For Ta3Mn3Sb2 (Pmm2), I searched for the biaxial strain in the (010) plane that gives a maximum atomic spin moment of 2.37 μB, within 0.01 μB. The runs used PBE in the unnamed plane-wave code. At the moment the only settings I can compute are -2.4, -1.2, 0, +1.2 and +2.4 %.

I started at +1.2 %. That gives 2.44 μB.

That lies above the target. A second run at +2.4 % was needed to find the direction. It gives 2.50 μB.

From the last two runs, a linear estimate gives about -0.2 %. The closest available choice is 0 %. The result there is 2.37 μB.

This is close enough to 2.37 μB. The search ends after three runs.